Exercise: search 11 crystals of space group P4/mmm for a shear modulus of 70.18 GPa. The tolerance is 2.00 GPa. We calculate one candidate at a time with SevenNet-0 in SevenNet.

Before starting, we collect the formation energy of each candidate. These results come from earlier calculations and appear in the table below.

| candidate | formation energy (eV/atom) |
|---|---|
| Ca2SnPbO6 | -1.7901 |
| Ca2TiNbO6 | -2.8942 |
| SrCaTa2O6 | -2.8364 |
| SrCaHf2O6 | -3.3413 |
| Al2FeRu | -0.5419 |
| Ba3Zr2TaO9 | -3.1580 |
| Ni2Cu2N | 0.2581 |
| TiAl2Cu | -0.3693 |
| ZrAl2PbO6 | -2.5156 |
| Rb2Sn2O5 | -1.4964 |
| HfTiN2 | -1.7781 |

Earlier results give us a guide for crystals of space group P4/mmm. In them, the formation energy and the shear modulus mostly move in opposite directions. So a higher formation energy points to a lower shear modulus.

The first candidate is Rb2Sn2O5. Its shear modulus comes out as 38.07 GPa. That value is too low. A lower formation energy should help, so we try Ba3Zr2TaO9 (-3.1580 eV/atom). The result is 80.93 GPa. A straight line through the last two results puts the target at a formation energy of about -2.7412 eV/atom. Of the remaining crystals, SrCaTa2O6 comes nearest, with -2.8364 eV/atom. It gives 59.01 GPa. From the last two points, a straight line predicts a formation energy of roughly -3.0003 eV/atom. The nearest remaining crystal is Ca2TiNbO6, with -2.8942 eV/atom. It yields 71.18 GPa. That is close enough to 70.18 GPa. This crystal is our answer.